This search looks for a crystal with an effective electron mass of 0.23 mₑ, within 0.02 mₑ, among 12 crystals that contain hafnium. The effective electron mass is calculated with PBE in the unnamed code, one candidate at a time. The following table lists the band gap of each candidate. These values come from earlier calculations.

| candidate | structure | band gap (eV) |
|---|---|---|
| Zr3HfS8 | I-42m | 1.0 |
| HfSi2N4 | Cc | 1.9 |
| Sr3Hf2O7 | I4/mmm | 3.7 |
| LiHf2BiO6 | P4/mmm | 1.9 |
| CaHfO3 | cubic perovskite | 3.7 |
| BaSrHfTiO6 | Pmmm | 2.4 |
| Ba3HfSn2O9 | P4/mmm | 1.3 |
| HfSi2SnO8 | Imm2 | 2.7 |
| KLaHf2O6 | C2/m | 3.8 |
| La2Hf2O7 | Fd-3m | 4.2 |
| Zr2HfSiO8 | Pmm2 | 1.6 |
| Hf2Si3C5 | P3m1 | 1.0 |

The choice of candidates is guided by earlier results for crystals that contain hafnium. In these, the effective electron mass is mostly larger when the band gap is larger.

Candidate one is Zr2HfSiO8. It yields 0.41 mₑ.

The value is too high. Ba3HfSn2O9 is calculated next, because its band gap of 1.3 eV is smaller. The result is 0.23 mₑ.

This crystal is the one that was looked for. The search ends here.